We seek the strain along [001] under uniaxial stress at which the density of Ba3In2O6 (I4/mmm) reaches 6.18 g/cm³ within 0.01 g/cm³, using calculations with PBE in CP2K. Computations were restricted to -2.4, -1.2, 0, +1.2 and +2.4 %.

The calculation at 0 % comes first and gives 6.14 g/cm³.

-2.4 % is chosen next because the value is too low and stretching a crystal usually lowers its density. It gives 6.22 g/cm³.

From a straight line through the last two results, the target lies at about -1.2 %. We run at -1.2 %, the nearest setting available, and obtain 6.18 g/cm³.

This meets the target within tolerance, which ends the search.

The runs described above are summarized in the following table, in order of execution.

```
strain (%)  density (g/cm³)
0                      6.14
-2.4                   6.22
-1.2                   6.18
```